Exercise: at which biaxial strain in the (001) plane does the elastic constant C11 of SiO2 (I-42d) reach 85.7 GPa, within 0.5 GPa? We answer this with calculations using PBEsol in Quantum ESPRESSO 7.5. Calculations are available only at -3, -1.5, 0, +1.5 and +3 %.

We start at 0 %. The result is 82.8 GPa.
Too low. With one point we cannot tell which way to move. So we try -1.5 %. The result is 80.5 GPa.
A linear estimate from the last two runs gives about +1.9 %. The nearest available setting is +1.5 %. There we get 85.4 GPa.
This value is close enough to the target of 85.7 GPa. The search stops here.